An effective electron mass of 0.41 mₑ, to within 0.02 mₑ, is sought among 11 crystals that contain indium. One candidate at a time is calculated with r2SCAN in VASP 6.6.1. Structural relaxation was carried out in advance with PBEsol.

The band gap of each candidate is known from earlier calculations and is listed in the following table.

| candidate | band gap (eV) |
|---|---|
| In3SbP2 (Imm2) | 0.39 |
| AlInBN3 (P2_1) | 2.79 |
| LiInTl2Cl6 (P4/mmm) | 2.13 |
| Mg2Ga3InO8 (R-3m) | 3.36 |
| AlGaInAs3 (Cc) | 1.12 |
| Al5InP6 (P3m1) | 1.68 |
| CaInAs (P3m1) | 0.37 |
| Sr2InPO6 (Fm-3m) | 2.16 |
| Sc2AlGaInN5 (Imm2) | 1.90 |
| AlInBN3 (P3m1) | 1.29 |
| Ba2YInSe5 (Cmc2_1) | 1.56 |

The choice is guided by earlier results for crystals that contain indium, in which the effective electron mass is mostly larger where the band gap is larger. The first crystal calculated is Sc2AlGaInN5, with an effective electron mass of 0.49 mₑ. The value exceeds the target. Next, AlInBN3 (P3m1) is chosen for its smaller band gap (1.29 eV), and 0.31 mₑ is obtained. A straight line through the last two results puts the target at a band gap of about 1.63 eV. Of the candidates left, Al5InP6 comes nearest, at 1.68 eV. It gives 0.41 mₑ. For Al5InP6, 0.41 mₑ is found, which satisfies the target. In all, three runs were required.